This search went through 9 crystals of space group Pmm2 that contain selenium to find one with a bulk modulus of 41.18 GPa, within 0.80 GPa, with the bulk modulus obtained for each candidate in turn from SevenNet-l3i5 calculations in SevenNet.

The table below gives the volume per atom for each candidate, taken from calculations made earlier.

```
candidate,volume per atom (Å³)
MnBeSeS,20.01
ZnBe2CdTeSe3,23.21
MgZnTeSe,28.55
Zn2Cd2TeSe3,28.08
BeCdSeS,21.43
ZnHgTeSe,29.97
Mg2Cd2TeSe3,30.03
Zn2Be2TeSe3,21.95
ZnCdTeSe,29.58
```

The choice of the next candidate followed earlier results for crystals of space group Pmm2 that contain selenium, in which a larger volume per atom was mostly accompanied by a lower bulk modulus.

ZnBe2CdTeSe3 was taken first, and its bulk modulus came out at 54.22 GPa. That was too high, so a crystal with a larger volume per atom came next: Zn2Cd2TeSe3, whose volume per atom was 28.08 Å³. It gave 47.29 GPa. With the result too high, we chose Mg2Cd2TeSe3, whose volume per atom of 30.03 Å³ was larger. Its calculation gave 40.71 GPa. This crystal met the requirement, and no further candidates were checked.